Which of 13 crystals that contain silicon has a Debye temperature of 432.28 K, within 30.00 K? We calculate the Debye temperature with PET-MAD-S 1.6 in UPET, one candidate at a time.

From earlier calculations, each candidate has the following volume per atom:

| candidate | structure | volume per atom (Å³) |
|---|---|---|
| ZrTi2TaSi8 | Amm2 | 14.85 |
| Si4Ge6SnPb | Pmm2 | 23.95 |
| Si4GeC5 | R3m | 10.66 |
| Ta2Si2Ge3C | Cmm2 | 16.56 |
| Pd6SiGe2 | P-6 | 14.80 |
| Ti3NbSi4 | Pm | 14.89 |
| NbWSiC | P3m1 | 13.14 |
| Si3CN4 | Pm | 10.58 |
| Si4Ge4SnPb3 | P1 | 26.62 |
| Hf2SiGeO8 | C2/m | 10.50 |
| W5Si2Ge | Ima2 | 14.48 |
| Zr3Nb5Si8 | Pm | 16.05 |
| Ti3TaSi4 | Pmmm | 14.76 |

Earlier results on crystals that contain silicon point to a trend: where the volume per atom is larger, the Debye temperature is mostly lower. This trend guides the choice. The first candidate is Si4Ge6SnPb. It gives 313.53 K. That is too low, so we turn to a crystal with a smaller volume per atom: Ta2Si2Ge3C, with 16.56 Å³. It gives 179.35 K. Against the rule of thumb, Ta2Si2Ge3C leaves us further from the target, which shows the limits of the volume per atom as a guide. Since the value lies below the target, we move to a smaller volume per atom and take Si4GeC5, at 10.66 Å³. It yields 997.36 K. The last two results, on a straight line, place the target at a volume per atom near 14.74 Å³. Ti3TaSi4 lies closest with 14.76 Å³ and gives 434.29 K. That value matches the target, 432.28 K, and the search ends after four runs.